This search concerns Zn4CdTeS4 (R3m): which biaxial strain in the (0001) plane gives a density of 4.89 g/cm³, within 0.01 g/cm³? Each run is a PET-OMAD-S calculation in UPET. We can only run the calculations at -2, -1, 0, +1 and +2 %.

The search opens with a run at 0 %, which gives 4.76 g/cm³. So far the result is too low. We know that stretching a crystal usually lowers its density, so the next run uses -1 %. It gives 4.83 g/cm³.

A linear estimate based on the last two runs gives -1.9 %. Next is -2 %, the closest available setting, with a result of 4.89 g/cm³. The value lies within the tolerance of the target, so no further runs are needed.